We want the biaxial strain in the (0001) plane at which the volume per atom of WMo3Te6Se2 (P3m1) reaches 24.108 Å³, within 0.080 Å³, and we find it with rev-vdW-DF2 calculations in VASP. The settings we can actually compute are 0, +1.5, +3 and +4.5 %, and that is the full list.

At +1.5 %, our first calculation gives 24.618 Å³.

Right now we are too high. Here the physics helps: stretching a crystal usually gives it more volume. That points us to 0 %, which gives 24.070 Å³.

Close enough: the result sits within the tolerance, so the search ends here.